We search 10 crystals that contain hydrogen for one with an effective hole mass of 1.379 mₑ (to within 0.100 mₑ), calculating candidates one by one with r2SCAN in the unnamed code.

From earlier calculations, the candidates have the following values of band gap.

```
candidate             band gap (eV)
KNaH2Se2 (Pm)                   3.0
MoGeH2O6 (R-3)                  1.8
Sr4AlGa3Si4H4 (P3m1)            0.7
K2Na2H4SeS3 (Cm)                3.5
NaLi3H8N4 (C2)                  3.2
SrCa2Ga3Ge3H3 (R3)              0.8
KLuMgH6 (P3m1)                  1.9
LiH2N (I-4)                     3.9
SnP2H5CI3 (Amm2)                1.3
LiV2HO6 (R3)                    2.4
```

Among crystals that contain hydrogen, a larger band gap has mostly gone with a larger effective hole mass in earlier results. We use this to pick candidates. We start with KNaH2Se2, which gives 0.814 mₑ. Since the value falls short, we try K2Na2H4SeS3, whose band gap is larger at 3.5 eV. It gives 0.959 mₑ. The value is too low, and LiH2N, having a larger band gap of 3.9 eV, is therefore examined. It gives 4.126 mₑ. We stop the search after three runs. Our results indicate a band gap in the range from 3.5 eV to 3.9 eV for the wanted crystal, aiming at 1.379 mₑ. None of the candidates not yet tried falls within this window. K2Na2H4SeS3's result, 0.959 mₑ, came closest.